Which of 15 crystals of three elements has a mean nearest-neighbour distance of 2.4877 Å, within 0.0300 Å? Mean nearest-neighbour distance is calculated for one candidate at a time with MACE-MPA-0 in MACE 0.3.16.

The following table lists the known mean atomic mass of each candidate.

```
candidate	mean atomic mass (u)
YInN2 (C2/m)	57.9
Mg2Cd3O5 (R3m)	46.6
ErNbC2 (R-3m)	71.0
InFe3C (Pm-3m)	58.9
Al3In2N5 (R3m)	38.1
InAg7O4 (P2/m)	77.8
CeIr2P2 (P4/nmm)	117.3
Mg2SnO4 (spinel)	33.0
As2Te2O (P4/nmm)	84.2
Co3MoGe4 (R3)	70.4
MgSiAs2 (I-42d)	50.6
LaH3O3 (P6_3/m)	27.1
NaAgSe (P4/nmm)	69.9
MgTiO3 (R3m)	24.0
VMnAs (P4/nmm)	60.3
```

Trend used for selection, valid for crystals of three elements: a higher mean atomic mass usually goes with a larger mean nearest-neighbour distance, according to earlier results.

The first candidate is YInN2. Its mean nearest-neighbour distance is 2.3822 Å.

Below target. A candidate with a higher mean atomic mass is taken: NaAgSe, mean atomic mass = 69.9 u, giving 2.8678 Å.

Linear estimate from the last two results: mean atomic mass ≈ 60.5 u. Nearest remaining candidate: VMnAs (60.3 u), result 2.4775 Å.

This crystal is the one that was looked for.